**Searching crystals of space group R32 for a target band gap**

Calculations with HSE06@PBE in GPAW 26.7.0 are run on one candidate at a time to find which of 11 crystals of space group R32 has a band gap of 3.5 eV, within 0.1 eV. The geometries come from an earlier relaxation with PBE and were kept as they were for the present calculations.

Before any calculation of the target property, the mean atomic mass of every candidate was already available, as listed below.

| candidate | mean atomic mass (u) |
|---|---|
| Ca2SiCO6 | 21.62 |
| SrHfAl2O6 | 41.61 |
| KBe2BH2O3 | 13.11 |
| LaGa3B4O12 | 29.17 |
| CaHfS3 | 62.95 |
| Al3InO6 | 29.18 |
| CaZrAl2O6 | 28.13 |
| RbLiNb2O6 | 37.42 |
| SrSnBi2O6 | 72.03 |
| LaYGa2O6 | 46.33 |
| CaZrS3 | 45.50 |

Earlier results for crystals of space group R32 show that those with a higher mean atomic mass mostly have a smaller band gap, and this guided the choice of candidates.

For CaZrS3, the first crystal tried, the result is 2.6 eV. Since the value lies below the target, the search moves to a lower mean atomic mass and takes RbLiNb2O6 (37.42 u), which yields 3.5 eV. This crystal is the one that was looked for, and the search stopped here.